### Search over strain along [111] under uniaxial stress for a prescribed volume per atom of TiN (rock salt)

The question addressed here is which strain along [111] under uniaxial stress gives TiN (rock salt) a volume per atom of 9.64 Å³, with a tolerance of 0.01 Å³. The answer is obtained from optB88-vdW calculations in VASP 6.6.1. Calculations are available only at the following settings: 0, +0.8, +1.6 and +2.4 %.

A first calculation is carried out at 0 %. It gives 9.56 Å³. With the value too low, the relation that stretching a crystal usually gives it more volume determines the side on which to continue. The run at +0.8 % returns 9.60 Å³.

Fitting a straight line to the two most recent runs gives an estimate of about +1.60 %. The nearest setting that can be used is +1.6 %, where the result is 9.64 Å³. This result is within the tolerance, and the search ends after three runs.

All runs discussed in this section are collected in the following table, ordered as they were made.

| strain (%) | volume per atom (Å³) |
|---|---|
| 0 | 9.56 |
| 0.8 | 9.60 |
| 1.6 | 9.64 |